**The strain along [0001] under uniaxial stress required for a prescribed mean nearest-neighbour distance in AlN (wurtzite)**

The aim is to find the strain along [0001] under uniaxial stress at which the mean nearest-neighbour distance of AlN (wurtzite) equals 1.8976 Å to within 0.0005 Å. I use PBE+D2 calculations carried out with Quantum ESPRESSO 7.5. For this question I was limited to -2, -1, 0, +1 and +2 %.

At -1 %, the first calculation yields 1.8956 Å.

At this point my result was too low. It is known that stretching a crystal usually moves its atoms apart, so the next setting I chose was +1 %, and it yielded 1.8996 Å.

Drawing a straight line through the two most recent results, I place the target at about 0.0 %. The calculation at 0 %, the closest setting available, yields 1.8976 Å.

The result agrees with 1.8976 Å within the tolerance, which concluded the search. In total I made three runs.

For completeness, I list every run in the sequence in which it was carried out.

| strain (%) | mean nearest-neighbour distance (Å) |
|---|---|
| -1 | 1.8956 |
| 1 | 1.8996 |
| 0 | 1.8976 |